Let's find which of 12 point defects in crystals that contain sulfur reaches a change in volume per atom of -0.48 %, within 0.10 %. The change in volume per atom of each candidate comes from PBE+D3(BJ) in the unnamed code, one at a time.

From earlier calculations, we already know the distance to the site's neighbours of each candidate:

| candidate | crystal structure | defect | mean distance to neighbours (Å) |
|---|---|---|---|
| HfNbS4 | P-3m1 | V-doped, cell of 24 atoms | 2.44 |
| Bi2SO5 | Aem2 | Sn-doped, cell of 32 atoms | 2.56 |
| WTeS | R3m | As-doped, cell of 36 atoms | 2.55 |
| NbMo3S8 | P-6m2 | 4.17% P | 2.42 |
| Zr2TeSe2S | P3m1 | I-doped, cell of 48 atoms | 2.96 |
| In8TeSe6S | R3m | As-doped, cell of 32 atoms | 2.60 |
| GeSnSe2S2 | Pm | Bi-doped, cell of 24 atoms | 2.79 |
| BiSb3Te4S2 | R3m | N-doped, cell of 30 atoms | 2.28 |
| TiPdMoS6 | Cm | Sb-doped, cell of 45 atoms | 2.82 |
| ReW3S8 | Pmm2 | 12.5% Cl | 2.69 |
| TaW2MoS8 | Pmm2 | P-doped, cell of 24 atoms | 2.45 |
| WMo3Se3S5 | Pm | Fe-doped, cell of 24 atoms | 2.36 |

For point defects in crystals that contain sulfur, the distance to the site's neighbours and the change in volume per atom have mostly risen together in earlier results: a larger distance to the site's neighbours, a larger change in volume per atom. That tells us where to look next.

1. First we calculate P-doped TaW2MoS8. The result is -0.23 %.
2. Since that's too high, we look for a smaller distance to the site's neighbours. For NbMo3S8 with 4.17% P the distance to the site's neighbours is 2.42 Å, and the result is -0.62 %.
3. Too low. We go to a larger distance to the site's neighbours and take V-doped HfNbS4, whose distance to the site's neighbours is 2.44 Å. That gives -0.47 %.

So this crystal is the match, and the search ends after three runs.